Which of the crystals that contain silicon has the target longitudinal speed of sound?

Using PET-OMat-S in UPET, we go through 8 crystals that contain silicon one by one, looking for a longitudinal speed of sound of 8.841 km/s within 0.100 km/s.

The table below lists the mean atomic mass of each candidate, which is already known.

| candidate | structure | mean atomic mass (u) |
|---|---|---|
| Si5Ge4PbC2 | Cm | 55.2 |
| Ti3NiSi8 | Cmmm | 35.6 |
| CoRuSi4 | P4/mmm | 45.4 |
| TiNbSi2 | Immm | 49.2 |
| Li4SiGeS6 | P1 | 26.7 |
| Ni2Pt2SiGe | P4mm | 101.4 |
| Ti3Si3N8 | P-6 | 24.3 |
| Ni5Pd3Si2Ge6 | Pm | 69.0 |

Among crystals that contain silicon, a higher mean atomic mass has mostly gone with a lower longitudinal speed of sound in earlier results. We use that to guide the choice. The search begins with TiNbSi2. Its longitudinal speed of sound is 6.772 km/s. Too low a value calls for a lower mean atomic mass. The candidate Ti3Si3N8, with 24.3 u, is calculated next and gives 8.878 km/s. We have our answer: Ti3Si3N8, with 8.878 km/s. That took two runs.